Matching a target Young's modulus within crystals of space group P31m that contain sulfur

The study searches 12 crystals of space group P31m that contain sulfur for one with a Young's modulus of 71.90 GPa, within 1.00 GPa. We compute the Young's modulus for one candidate after another, using PET-OMAD-S in UPET 0.3.1. Previous calculations supply the volume per atom for each candidate, listed here.

<table>
<tr><th>candidate</th><th>volume per atom (Å³)</th></tr>
<tr><td>Mg2Zn3CdSe3S3</td><td>22.76</td></tr>
<tr><td>Cd3Hg3Te2SeS3</td><td>28.58</td></tr>
<tr><td>Cd6Se5S</td><td>27.56</td></tr>
<tr><td>MgZn3Cd2Se3S3</td><td>23.10</td></tr>
<tr><td>Cd6TeSe2S3</td><td>27.31</td></tr>
<tr><td>Al2GaAg3S6</td><td>18.05</td></tr>
<tr><td>Cd6SeS5</td><td>25.29</td></tr>
<tr><td>Mg6Te2SeS3</td><td>26.35</td></tr>
<tr><td>Zn6Te5S</td><td>26.35</td></tr>
<tr><td>Zn2CdHg3Se3S3</td><td>24.67</td></tr>
<tr><td>Cd3Hg3TeSe2S3</td><td>27.62</td></tr>
<tr><td>AlGa2Ag3S6</td><td>18.21</td></tr>
</table>

Earlier results for crystals of space group P31m that contain sulfur show that those with a larger volume per atom mostly have a lower Young's modulus. This guides the choice of candidates. The first candidate is Mg6Te2SeS3, and its Young's modulus comes out as 33.46 GPa. Since the value lies below the target, we choose a smaller volume per atom and calculate Al2GaAg3S6 (18.05 Å³), which gives 82.81 GPa. Too high. The next candidate, AlGa2Ag3S6, has a larger volume per atom (18.21 Å³) and yields 71.56 GPa. This crystal meets 71.90 GPa, and the search concludes.